Calculations with optB88-vdW in SIESTA are made, candidate by candidate, to find which of 10 point defects in crystals that contain tellurium reaches a change in volume per atom of 4.19 % within 0.10 %. For each candidate, the distance to the site's neighbours has been obtained in earlier calculations. The values are as follows.

```
candidate    crystal structure                                                              defect  mean distance to neighbours (Å)
Zn2Cd3Te5                 Imm2                                                              20% Cl                           2.6133
Bi5SbTe5Se4               P3m1                                                               25% I                           3.2642
IrTe2                     C2/m                12.5% Al, +0.75% biaxial strain in the (11-20) plane                           2.8307
MoTeS                    P-3m1                     25% I, −0.8% biaxial strain in the (0001) plane                           2.8942
BiTeCl                  P6_3mc                                          Se-doped, cell of 24 atoms                           3.0078
Hg2TeS                   P-4m2  P-doped, −0.5% biaxial strain in the (001) plane, cell of 32 atoms                           2.5127
GaIn2Te3                 P-3m1                                                            12.5% Sn                           3.1690
HfTe2                CdI2 type                  11.1% Ta, −2.4% biaxial strain in the (0001) plane                           2.8355
ZnTe                       R3m                     12.5% Cl, +2% biaxial strain in the (111) plane                           2.6672
Mo4Te2Se3S3               P3m1                                                            8.33% Sb                           2.7227
```

The choice is guided by earlier results for point defects in crystals that contain tellurium, in which a larger distance to the site's neighbours mostly came with a larger change in volume per atom.

1. The change in volume per atom of HfTe2 with 11.1% Ta, taken first, comes out as -0.66 %.
2. A larger distance to the site's neighbours is sought because the last value is too low. The candidate Bi5SbTe5Se4 with 25% I (3.2642 Å) is taken and gives 4.14 %.

The target of 4.19 % is met, so this is the crystal that was looked for.